## Screening crystals that contain germanium for minimum direct gap

This section identifies which of 9 crystals that contain germanium has a minimum direct gap of 1.8 eV, within 0.1 eV. The minimum direct gap is calculated for one candidate at a time with PBEsol in VASP 6.6.1. The crystal structures were relaxed beforehand with PBE. The candidates and their previously known mean atomic mass are as follows.

```
candidate  structure  mean atomic mass (u)
Hf5GeN8          I-4                  76.9
ZrSiGeO6          P2                  32.0
Ge3N4          Fd-3m                  39.1
HfSiGeN4          Cm                  47.9
GeSnN2          Ima2                  54.8
ZrHfGe2O6     P4/mmm                  51.1
GeO2          P3_121                  34.9
SrCaGe          Pnma                  66.8
SrGaGeH         P3m1                  57.7
```

Earlier calculations on crystals that contain germanium indicate that mean atomic mass and minimum direct gap mostly move in opposite directions: a higher mean atomic mass usually accompanies a smaller minimum direct gap. The candidates are chosen accordingly.

The initial calculation, for GeSnN2, yields 1.5 eV. The value lies below the target. The search therefore moves to ZrHfGe2O6, with a lower mean atomic mass of 51.1 u, and obtains 1.4 eV. Against the expected trend, ZrHfGe2O6 gives a result further from the target. The mean atomic mass is evidently not the only factor, and the search goes on. A result below the target calls for a crystal with a lower mean atomic mass. The next candidate, HfSiGeN4 (47.9 u), gives 1.5 eV. Joining the two latest results by a straight line gives a mean atomic mass of roughly 38.3 u for the target. Among those left, Ge3N4 (39.1 u) is nearest, and its result is 1.8 eV. This crystal is therefore the one sought, and the search ends.